To identify the biaxial strain in the (001) plane giving a volume per atom of 11.042 Å³ (tolerance 0.030 Å³) for Sc5GaN6 (C2/m), we performed PBEsol calculations in VASP at several settings. Runs are available at 0, +1, +2 and +3 % and at no other settings.

We began at 0 %, which yields 10.947 Å³. The current value is too low. As stretching a crystal usually gives it more volume, the appropriate next setting is +2 %, and this yields 11.284 Å³. A linear estimate based on the last two points places the target near +0.6 %. We therefore ran at +1 %, the closest setting available, and obtained 11.115 Å³. Neither 0 % nor +1 %, which are neighbours among the available settings, gives a result within the tolerance, although the target of 11.042 Å³ lies between the two. The closer is +1 %, at 11.115 Å³. A straight-line estimate between the two results places the target at approximately +0.6 %.